## Films that contain tellurium screened by ionisation energy

The question was which of 12 films that contain tellurium had an ionisation energy of 4.96 eV, within 0.08 eV. It was answered by PBE calculations in CP2K, one candidate after another. Before the search, the band gap of each candidate was already known from earlier calculations:

| candidate | crystal structure | film | band gap (eV) |
|---|---|---|---|
| ZnCdTeSe(11-20) | R3m | 8.6 Å | 1.512 |
| SnPbTeS(11-20) | R3m | 8.8 Å | 0.965 |
| Cd2TeSe(11-20) | P3m1 | 9.1 Å | 1.482 |
| InAuTe2(11-20) | R3m | 6.9 Å | 0.411 |
| Cd5Te4Se(11-20) | R3m | 4.6 Å | 1.971 |
| AlGaTeO6(100) | P-42_1m | 4.6 Å | 1.706 |
| Cs2TeCl6(111) | Fm-3m | 18.7 Å | 2.697 |
| CsLiTeO4(100) | I-4 | 12.1 Å | 2.703 |
| CdSnTe3(11-20) | R3m | 4.4 Å | 1.055 |
| Sb2As2Te3S3(010) | C2/m | 8.0 Å | 1.203 |
| ZnCdTe2(11-20) | R3m | 9.0 Å | 1.553 |
| GaInTe2(11-20) | R-3m | 4.3 Å | 0.600 |

Candidates were chosen using a trend seen in earlier results for films that contain tellurium, where a larger band gap mostly came with a higher ionisation energy.

1. The search began with SnPbTeS(11-20), whose ionisation energy came out as 4.54 eV.
2. The value fell short of the target, so the search moved to a larger band gap, taking Sb2As2Te3S3(010) (1.203 eV). It gave 4.95 eV.

This crystal met the target of 4.96 eV and was therefore the one sought.